**Which of the crystals with the fluorite structure that contain chlorine has the wanted band gap**

There are 9 crystals with the fluorite structure that contain chlorine to choose from. The aim is a band gap of 5.349 eV, within 0.200 eV. Candidates are calculated one after the other with PBEsol in VASP.

We already have the mean nearest-neighbour distance of each candidate from earlier calculations. The values are as follows.

```json
[
  {"candidate": "EuCl2", "mean nearest-neighbour distance (Å)": 2.9541},
  {"candidate": "TiCl2", "mean nearest-neighbour distance (Å)": 2.6502},
  {"candidate": "CaCl2", "mean nearest-neighbour distance (Å)": 2.8712},
  {"candidate": "SrCl2", "mean nearest-neighbour distance (Å)": 2.9950},
  {"candidate": "HfCl2", "mean nearest-neighbour distance (Å)": 2.6524},
  {"candidate": "PbCl2", "mean nearest-neighbour distance (Å)": 2.9974},
  {"candidate": "ScCl2", "mean nearest-neighbour distance (Å)": 2.7134},
  {"candidate": "ZrCl2", "mean nearest-neighbour distance (Å)": 2.6934},
  {"candidate": "BaCl2", "mean nearest-neighbour distance (Å)": 3.1463}
]
```

For crystals with the fluorite structure that contain chlorine, earlier results link mean nearest-neighbour distance and band gap. When the mean nearest-neighbour distance is larger, the band gap is mostly larger as well. This guides the search.

The search begins with PbCl2, which gives 3.246 eV. The value is too low. We therefore choose a crystal with a larger mean nearest-neighbour distance. That crystal is BaCl2, with 3.1463 Å. It gives 5.457 eV. The result lies within the tolerance. So this is the crystal sought.